Among 12 crystals that contain titanium, one is sought whose bulk modulus equals 24.58 GPa to within 5.00 GPa. Calculations with PBE in the unnamed plane-wave code are made for a single candidate at a time.

The candidates and their volume per atom, as obtained in earlier calculations, are tabulated below.

| candidate | structure | volume per atom (Å³) |
|---|---|---|
| TiVW2O8 | Immm | 10.9 |
| ZrTiZn2O6 | C2/m | 12.8 |
| NaLaZrTiO6 | P2/m | 12.9 |
| HfTiNi2O6 | R3 | 10.9 |
| K2TiAs2 | Ibam | 32.1 |
| Ba2TiSnO6 | P4/mmm | 13.8 |
| Ti3SnO8 | C222 | 12.4 |
| TiNb3N4 | P-6m2 | 10.7 |
| TiSiC2 | P3m1 | 11.8 |
| TiNb | Cmmm | 17.6 |
| CaLaTi2O6 | Fm-3m | 12.0 |
| CaTiTeO2 | P3m1 | 16.8 |

The choice is guided by earlier results for crystals that contain titanium, in which a larger volume per atom usually accompanies a lower bulk modulus.

Starting with CaTiTeO2 gives a bulk modulus of 84.26 GPa.

With the value above the target, a candidate with a larger volume per atom is needed, and TiNb (17.6 Å³) gives 138.01 GPa.

Contrary to expectation, TiNb takes the value further from the target, which shows that the volume per atom does not determine everything. The search goes on. Since the result is above the target, K2TiAs2 is chosen next for its larger volume per atom of 32.1 Å³. Its result is 21.63 GPa.

This crystal is therefore the one being looked for.